## Looking among crystals of space group I4/mcm for a given maximum zone-centre phonon frequency without LO shift

Target: a maximum zone-centre phonon frequency without LO shift of 1792.3 cm⁻¹ (tolerance 60.0 cm⁻¹) among 14 crystals of space group I4/mcm. I run PBEsol in Quantum ESPRESSO on one candidate after another.

The mean atomic mass is already known for every candidate:

```json
[
  {"candidate": "NaGaS2", "mean atomic mass (u)": 39.2},
  {"candidate": "KHF2", "mean atomic mass (u)": 19.5},
  {"candidate": "InS", "mean atomic mass (u)": 73.4},
  {"candidate": "NaGaSe2", "mean atomic mass (u)": 62.7},
  {"candidate": "Al2Cu", "mean atomic mass (u)": 39.2},
  {"candidate": "KIF4", "mean atomic mass (u)": 40.3},
  {"candidate": "KBrF4", "mean atomic mass (u)": 32.5},
  {"candidate": "LaAlO3", "mean atomic mass (u)": 42.8},
  {"candidate": "CsHF2", "mean atomic mass (u)": 43.0},
  {"candidate": "KHCl2", "mean atomic mass (u)": 27.8},
  {"candidate": "SrS2", "mean atomic mass (u)": 50.6},
  {"candidate": "PdSi2", "mean atomic mass (u)": 54.2},
  {"candidate": "KClF4", "mean atomic mass (u)": 25.1},
  {"candidate": "Sc2Fe", "mean atomic mass (u)": 48.6}
]
```

Among crystals of space group I4/mcm, a higher mean atomic mass has mostly gone with a lower maximum zone-centre phonon frequency without LO shift in earlier results, so I let the mean atomic mass guide my choice.

1. For NaGaSe2, the first candidate, the maximum zone-centre phonon frequency without LO shift is 276.6 cm⁻¹.
2. Too low. I switch to a lower mean atomic mass, choosing KClF4 at 25.1 u: 549.4 cm⁻¹.
3. Since the value is too low, I pick KHF2, whose mean atomic mass is lower at 19.5 u. Result: 1786.2 cm⁻¹.

This crystal meets the target of 1792.3 cm⁻¹, and the search is over.